At what strain along [110] under uniaxial stress does SrC2 (I4/mmm) reach a volume per atom of 19.28 Å³, within 0.04 Å³? Calculations with r2SCAN in the unnamed plane-wave code can answer that, as follows. Only the following settings can be run: -3, -1.5, 0, +1.5 and +3 %.

I started at -3 %, which gives 18.65 Å³. Here it helps to recall that stretching a crystal usually gives it more volume. The value is currently too low, so the next run uses 0 % and gives 19.08 Å³. From a straight line through the two most recent results, the target should be at about +1.4 %. The run at +1.5 %, as close as possible to that, gives 19.29 Å³. That counts as a match for the target, and the search is finished after three runs.